### Tuning the density of SnSeS (P3m1) by biaxial strain in the (0001) plane

To find the biaxial strain in the (0001) plane that brings the density of SnSeS (P3m1) to 5.32 g/cm³ (within 0.01 g/cm³), a series of PET-MAD-S 1.6+D3(BJ) calculations was run in UPET 0.3.1. Runs are available only at -1.5, -0.75, 0, +0.75 and +1.5 %.

The first run, at 0 %, gives 5.21 g/cm³.

So far the value is too low, and stretching a crystal usually lowers its density. On that basis -0.75 % is next. Outcome: 5.26 g/cm³.

From the last two points, a linear estimate places the target at about -1.65 %. The run at -1.5 %, the closest setting, returns 5.31 g/cm³.

Since this is within tolerance, the search ends after three runs.